This entry looks for a density of states near the Fermi level of 1.341 states/eV per atom, to within 0.040 states/eV per atom, among 14 films that contain titanium, calculating one candidate at a time with PBEsol in VASP 6.6.1.

From earlier runs, the mean nearest-neighbour distance of each candidate is as follows.

```
candidate        crystal structure                    film  mean nearest-neighbour distance (Å)
TiCoSi(100)                   Pnma                   9.1 Å                                 2.32
Ti3Cr2N5(11-20)                  –  7 Å, Cr at the surface                                 1.98
TiOF(0001)                    R-3m                  11.5 Å                                 2.09
HfTiSiGe(010)               P2_1/m                   3.7 Å                                 2.57
TiPtSi2(100)                Pmn2_1                   8.1 Å                                 2.49
TiNbAl2Ru(110)                I4mm                   8.7 Å                                 2.59
Ti2Cu(001)                  I4/mmm                  15.9 Å                                 2.66
ZrTi2N3(001)                  Immm                  13.8 Å                                 2.10
NaLiTi2O4(010)                C2/m                   7.3 Å                                 1.98
LiTiO2(001)               I4_1/amd                   6.3 Å                                 1.99
HfTi2N3(110)                I4/mmm                   8.7 Å                                 2.06
ZrTiN(100)                  Pmn2_1                   4.7 Å                                 2.01
LaTiSi2(100)                Pmn2_1                   3.7 Å                                 2.55
TiCuRuW(110)                  P4mm                   8.8 Å                                 2.53
```

Previous data on films that contain titanium link a larger mean nearest-neighbour distance to a higher density of states near the Fermi level in most cases, and that steers which candidate comes next.

1. For TiPtSi2(100), the first candidate, the calculated density of states near the Fermi level is 0.491 states/eV per atom.
2. The result lies below the target, so the search moves to a larger mean nearest-neighbour distance. Ti2Cu(001), at 2.66 Å, gives 1.317 states/eV per atom.

Found it. This crystal meets the tolerance after two runs.